This search covers 12 point defects in crystals that contain bismuth. The goal is a change in volume per atom of -1.977 %, within 0.090 %. Candidates are calculated one at a time with rVV10 in the unnamed code. The distance to the site's neighbours of each candidate was calculated earlier. The next table gives these values.

\begin{tabular}{lrrr}
\hline
candidate & crystal structure & defect & mean distance to neighbours (Å) \\
\hline
Bi3Se4 & R-3m & Sn-doped, cell of 28 atoms & 3.100 \\
Hg3Bi2S2Cl8 & C2/m & 16.7\% Pb & 2.886 \\
Bi3Te2S & P-3m1 & Pb-doped, cell of 36 atoms & 3.251 \\
Bi2Sb2Te5S & Cm & Pb-doped, cell of 30 atoms & 3.248 \\
BiSbTeSe2 & R3m & I-doped, cell of 35 atoms & 3.398 \\
Bi3SbTe5Se & Cm & Ge-doped, cell of 40 atoms & 3.073 \\
InBi3Se6 & Cm & Ti-doped, cell of 30 atoms & 2.696 \\
GeSnBi4Te8 & C2/m & P-doped, cell of 28 atoms & 2.783 \\
BiSb5Te6Se3 & Cm & Cd-doped, cell of 30 atoms & 3.018 \\
Bi3SbTe6 & R3m & Ge-doped, cell of 40 atoms & 3.125 \\
Bi4Se3S3 & Pm & Pb-doped, cell of 40 atoms & 3.095 \\
Bi4Sb2Te8S & C2/m & Ge-doped, cell of 30 atoms & 3.087 \\
\hline
\end{tabular}

The choice is guided by earlier results for point defects in crystals that contain bismuth. In those, the distance to the site's neighbours and the change in volume per atom mostly increase together. A larger distance to the site's neighbours therefore points to a larger change in volume per atom.

We start with Ge-doped Bi3SbTe5Se. The result is -0.835 %. The last result is too high. We therefore try Hg3Bi2S2Cl8 with 16.7% Pb, whose distance to the site's neighbours of 2.886 Å is smaller. This gives -0.113 %. Hg3Bi2S2Cl8 with 16.7% Pb did not behave as the rule of thumb predicts. Its result moved away from the target. The distance to the site's neighbours is only a rough guide. We go on. We are above the target. Next is Ti-doped InBi3Se6, with a smaller distance to the site's neighbours of 2.696 Å. Its result is -2.000 %. This crystal meets the tolerance. The search ends after three runs.